For LiF (rock salt), where does the pressure hit -0.5 GPa, to within 0.3 GPa, as we vary the volume per atom? We find out with r2SCAN in VASP. We're limited here, because the only settings available for a run are 7.939, 8.169, 8.412 and 8.511 Å³.

First we try 8.169 Å³. That gives -2.5 GPa. What we have so far is too low. Physics helps here: a smaller volume means a higher pressure. Following that, the next setting is 7.939 Å³, and it gives -0.3 GPa. So we have hit the target of -0.5 GPa within the tolerance, and it took two runs in total. For exactly -0.5 GPa, interpolation between the runs gives about 7.9599 Å³.